### Screening crystals of four elements for a target refractive index

Out of 10 crystals of four elements, I want one whose refractive index comes to 2.67 within 0.04. The calculations use LDA in VASP 6.6.1, and I do them for one candidate at a time.

I collected the minimum direct gap of the candidates from earlier calculations in the following table.

| candidate | structure | minimum direct gap (eV) |
|---|---|---|
| CsKHI | P4mm | 2.779 |
| TiSnPb2O6 | I4/m | 2.314 |
| Mg2SiGeO6 | R3 | 5.085 |
| MgZrInIr | F-43m | 1.318 |
| Cs2LiYF6 | Fm-3m | 7.752 |
| Sr2HfTiO6 | P4mm | 2.622 |
| Al2GaInN4 | I-4 | 2.234 |
| Cs2RbYF6 | Fm-3m | 6.347 |
| CaMgSi2O6 | C2/c | 5.248 |
| LaYAl2O6 | R32 | 4.536 |

Earlier results for crystals of four elements show that those with a larger minimum direct gap mostly have a lower refractive index. This relation guides the choice among the candidates. The first calculation, for CaMgSi2O6, gives a refractive index of 1.75. The value lies below the target, which points to a smaller minimum direct gap. The next candidate is Sr2HfTiO6, with 2.622 eV, and it yields 2.24. Below the target, so next comes MgZrInIr, whose minimum direct gap is smaller at 1.318 eV. It gives 4.48. A linear estimate from the last two results points to a minimum direct gap near 2.372 eV. The closest remaining crystal is TiSnPb2O6, at 2.314 eV, which gives 2.67. That matches the target of 2.67, and the search ends after four runs.